**Identifying a crystal among crystals that contain aluminium with a required band gap**

This brief records a search among 8 crystals that contain aluminium for a band gap of 0.829 eV (tolerance 0.070 eV). Each candidate is calculated in turn with VASP at the r2SCAN level. The mean nearest-neighbour distance of each candidate is known from earlier calculations and is listed below.

| candidate | structure | mean nearest-neighbour distance (Å) |
|---|---|---|
| AlGa7Sb4As4 | P3m1 | 2.51 |
| BaTiAl2O6 | I-42m | 1.98 |
| Al2CoNi | P4/mmm | 2.46 |
| AlNi | R-3m | 2.48 |
| Th3Al2 | P4/mbm | 3.03 |
| ScAlIn2O6 | Cm | 1.98 |
| AlIn3N4 | C2/m | 2.16 |
| HgAl2Se4 | spinel | 2.58 |

The selection is guided by a trend seen in earlier results for crystals that contain aluminium: those with a larger mean nearest-neighbour distance tend to have a smaller band gap.

For the first candidate, BaTiAl2O6, the band gap comes out as 1.782 eV.

Since the value exceeds the target, the next candidate has a larger mean nearest-neighbour distance. This is Al2CoNi (2.46 Å), which yields 0.000 eV.

A straight line through the last two results puts the target at a mean nearest-neighbour distance of about 2.24 Å. Of the remaining candidates, AlIn3N4 comes closest (2.16 Å), and it gives 1.150 eV.

The search ends without a match. Based on the results so far and the rule guiding the search, the wanted crystal should have a mean nearest-neighbour distance between 2.16 Å and 2.46 Å, yet none of the untried candidates falls in that range. The closest result was that of AlIn3N4, at 1.150 eV.